### Finding the share of Al replaced by Pb at which Al5GaAs6 (Cm) reaches a target lattice parameter c

We determine at what share of Al replaced by Pb the lattice parameter c of Al5GaAs6 (Cm) comes to 9.646 Å within a tolerance of 0.007 Å. The calculations are carried out with r2SCAN in VASP. The setup permits computations at 0, 6.67, 10 and 20 %, and no further settings are included in the series.

Starting at 0 %, we obtain 9.561 Å.

With the first run placed at the outermost setting and its result below the target, every remaining candidate lies on one side. The next step is 6.67 %, and it gives 9.634 Å.

Moving on in the same direction, as the last step did not go far enough, we calculate at 10 % and obtain 9.669 Å.

Since 6.67 % and 10 % are adjacent settings whose results bracket the target of 9.646 Å, and neither result falls within the tolerance, the search closes without success. The best available choice is 6.67 %, at 9.634 Å, and the straight line joining the two results meets the target at about 7.8 %.

For reference, all runs are summarized below in the order in which they were made.

| share replaced (%) | c (Å) |
|---|---|
| 0 | 9.561 |
| 6.67 | 9.634 |
| 10 | 9.669 |